The target is a pressure of -1.0 GPa for ScAl3 (Cu3Au type), with an accepted deviation of 0.1 GPa. The required uniaxial strain along z is found from a series of PBEsol calculations in the unnamed code. Calculations can be performed only at +0.6, +1.2, +1.8, +2.4 and +3 %.

The initial setting is +0.6 %, for which the calculation gives -0.5 GPa.

So far the result is too high. It is known that stretching a crystal lowers the pressure in it. The search is therefore moved to +1.2 %, and -1.1 GPa is obtained. The target is thereby met within the tolerance, so no further runs are made.